What we set out to find was the thickness of a film with (10-10) faces that brought the minimum direct gap of InAs (wurtzite) to 0.803 eV within 0.050 eV, using PBEsol calculations in Quantum ESPRESSO 7.5. Only the settings 3.7, 7.4, 11.2 and 14.9 Å are admissible for the calculations.

The first run, at 11.2 Å, gave 0.567 eV.

Since the result was too low and one run said nothing about the direction, the next run went at 7.4 Å. It came out at 0.797 eV.

That landed within the tolerance, which ended the search.